A screen of crystals of three elements by minimum direct gap

The goal was to find, among 9 crystals of three elements, a crystal with a minimum direct gap of 2.20 eV, give or take 0.06 eV. Candidates were calculated one by one with WC+SOC in GPAW 26.7.0. The atomic positions and cells came from an earlier relaxation with PBE.

The table gives the mean atomic mass of each candidate, known in advance.

\begin{tabular}{lrr}
\hline
candidate & structure & mean atomic mass (u) \\
\hline
Ga2InP3 & P6\_3mc & 57.9 \\
Al2AsP & P3m1 & 40.0 \\
LiCuCl2 & P3m1 & 35.3 \\
LiAuCl2 & P3m1 & 68.7 \\
Cd4SeS3 & P3m1 & 78.1 \\
Ga2AsP & R3m & 61.3 \\
LiAgCl2 & P3m1 & 46.4 \\
Ga2AsP & P3m1 & 61.3 \\
RbZnF3 & cubic perovskite & 41.6 \\
\hline
\end{tabular}

Among crystals of three elements, a higher mean atomic mass had mostly gone together with a smaller minimum direct gap in earlier results. The search made use of this.

The search began with Cd4SeS3, which gave 0.48 eV. With the result too low, the next pick was Ga2InP3, whose mean atomic mass was lower at 57.9 u. It gave 0.69 eV. Since the value was below the target, RbZnF3 was tried next, with a lower mean atomic mass of 41.6 u. The result was 4.66 eV. The value was too high, pointing to a higher mean atomic mass. The next candidate, LiAgCl2 with 46.4 u, gave 2.18 eV. That was close enough to 2.20 eV, so this crystal was the one the search had been looking for. It took four runs.